Selecting a crystal from crystals that contain germanium by its minimum direct gap

The question in this part is which of 11 crystals that contain germanium has a minimum direct gap of 0.94 eV, within 0.10 eV, where the minimum direct gap is calculated for one candidate at a time with PBEsol in GPAW 26.7.0. For the structures, I used geometries that had been relaxed earlier with r2SCAN.

The mean atomic mass of every candidate is already known and is listed in the table below.

| candidate | structure | mean atomic mass (u) |
|---|---|---|
| ScInSiGeO7 | P1 | 33.9 |
| SiGe3O8 | C2/m | 31.2 |
| SiGe | Ama2 | 50.4 |
| Si2GePbO8 | P3m1 | 38.7 |
| ZnGeAs2 | I-42d | 72.0 |
| SiGe | Pmm2 | 50.4 |
| SiGe3 | P-4m2 | 61.5 |
| Ge7C5 | R3 | 47.4 |
| TiGe3O8 | C2/m | 32.8 |
| SiGe3O8 | P2 | 31.2 |
| Si5GeSn2 | Cmm2 | 56.3 |

Previous results for crystals that contain germanium reveal a tendency for a higher mean atomic mass to accompany a smaller minimum direct gap, and the candidates were chosen with this in mind.

I started with TiGe3O8, and its minimum direct gap comes out as 1.89 eV. The result is too high, which points to a higher mean atomic mass. The next candidate is therefore SiGe (Ama2), with a mean atomic mass of 50.4 u, and it gives 0.37 eV. According to a straight line through the last two results, a mean atomic mass of about 43.8 u should meet the target. The closest of the remaining crystals is Ge7C5, with 47.4 u, which gives 0.71 eV. Because the last result is too low, Si2GePbO8 was taken next, as its mean atomic mass of 38.7 u is lower, and the calculation gives 1.38 eV. This brings the search to an end without a result. The computed values and the rule behind the search point to a mean atomic mass from 38.7 u to 47.4 u for the crystal we want, and the list of untried candidates contains nothing in that window. The closest we came was Ge7C5, at 0.71 eV.